We search for the strain along [100] under uniaxial stress that brings the volume per atom of Si5Ge6Sn (Pm) to 22.203 Å³ within 0.020 Å³, using PET-OMAD-S in UPET. The available runs cover -1.6, -0.8, 0, +0.8 and +1.6 % and no settings in between.

The search begins at +1.6 %, which gives 22.473 Å³. The current result is too high, and stretching a crystal usually gives it more volume. The search therefore tries 0 % next and obtains 22.288 Å³. A straight line through the last two runs reaches the target at about -0.74 %. The nearest available setting is -0.8 %, which gives 22.206 Å³. That meets the target of 22.203 Å³ within the tolerance, and the search stops.

All runs described so far appear in the table below in the order they were made.

```
strain (%)  volume per atom (Å³)
1.6                       22.473
0                         22.288
-0.8                      22.206
```